The question here is at which biaxial strain in its plane the film height of WMoTe4 (single layer) reaches 3.587 Å, within 0.004 Å. We'll answer it with LDA calculations in the unnamed code. The runs are limited to -1.6, -0.8, 0, +0.8 and +1.6 %, with nothing in between.

We start at 0 % and get 3.595 Å.

That's too high, and from one run we can't tell which way to go, so we try +0.8 %. It gives 3.573 Å. So the search ends without a match. The settings 0 % and +0.8 % sit next to each other and bracket 3.587 Å, yet both miss the tolerance. The best we have is 0 % with 3.595 Å, and interpolating linearly puts the target at roughly +0.29 %.